Searching crystals that contain phosphorus for a chosen minimum direct gap

Among 11 crystals that contain phosphorus, we look for one with a minimum direct gap of 3.5 eV, within 0.1 eV. The minimum direct gap is calculated with TPSS using VASP, for one candidate after another.

The table below lists the mean nearest-neighbour distance of each candidate, taken from earlier calculations.

```
candidate             mean nearest-neighbour distance (Å)
GaP (wurtzite)                                       2.37
InP (zinc blende)                                    2.58
BP (zinc blende)                                     1.97
Al2InP3 (I-4m2)                                      2.41
LiZnP (half-Heusler)                                 2.48
GaAlP2 (R3m)                                         2.37
GaP (zinc blende)                                    2.37
InP (P4_2/mnm)                                       2.56
ScPS4 (I-4)                                          2.13
K2Mg2SbP (P4mm)                                      3.01
AlP (zinc blende)                                    2.38
```

In earlier results for crystals that contain phosphorus, the mean nearest-neighbour distance and the minimum direct gap have mostly moved in opposite directions, so that a larger mean nearest-neighbour distance usually means a smaller minimum direct gap. We follow this pattern when choosing the next candidate. For the first candidate, InP (P4_2/mnm), the minimum direct gap is 0.7 eV. As the value falls short of the target, a crystal with a smaller mean nearest-neighbour distance is chosen next. This is BP, at 1.97 Å, and the result is 3.5 eV. Since the result lies within the tolerance of the target, this is the crystal we were searching for.